I wanted the pressure at which Y2GaAg (P4/mmm) has a minimum optical phonon frequency of 109 cm⁻¹, to within 1 cm⁻¹. To find it, I ran PBEsol in VASP. I have 0, 1.5, 3 and 6 GPa to choose from when setting up runs, and nothing in between.

First run: 3 GPa, result 103 cm⁻¹.

Since the result is too low and I could not yet tell which way to move, I tried 6 GPa: 109 cm⁻¹.

The target of 109 cm⁻¹ is met within the tolerance, and the search stops.